**On the strain along [0001] under uniaxial stress required for a given volume per atom of Ge4TeSe3 (R3m)**

At what strain along [0001] under uniaxial stress does the volume per atom of Ge4TeSe3 (R3m) reach 23.40 Å³, to within 0.03 Å³? This question is addressed here by calculations with PBEsol in VASP. The set of settings at which calculations were possible is limited to 0, +1.2, +2.4 and +3.6 %.

The first calculation, at 0 %, gives 23.14 Å³. The value obtained so far is too low. Since stretching a crystal usually gives it more volume, the next run uses +1.2 %, which gives 23.30 Å³. A linear estimate from the last two runs places the target near +1.9 %. The closest setting that can be used is +2.4 %, and there the value is 23.47 Å³. No available setting meets the target. The target of 23.40 Å³ lies between the results for the neighbouring settings +1.2 % and +2.4 %, yet neither result falls within the tolerance. The closer of the two is +2.4 %, with 23.47 Å³. Linear interpolation between them reaches the target at approximately +1.9 %.